Target: effective hole mass of 1.9 mₑ, within 0.1 mₑ, among 8 crystals of space group R-3. Method rVV10, program unnamed, one candidate per run. Values of band gap for the candidates are known from earlier calculations and are given in the following table.

| candidate | band gap (eV) |
|---|---|
| SiBiTe3 | 0.4 |
| Na2ReCl6 | 0.9 |
| MnSbS3 | 0.3 |
| Cu2ReCl6 | 0.4 |
| Li2ReCl6 | 0.9 |
| La2MnCdO6 | 1.9 |
| Ag2ReCl6 | 0.7 |
| ZnSiSe3 | 0.3 |

The selection was guided by earlier results for crystals of space group R-3, according to which those with a larger band gap mostly have a larger effective hole mass. The search begins with SiBiTe3, which gives 0.3 mₑ. Too low. Next is Na2ReCl6, whose band gap is larger (0.9 eV). Result: 1.8 mₑ. This matches the target within the tolerance, and the search ends with this crystal.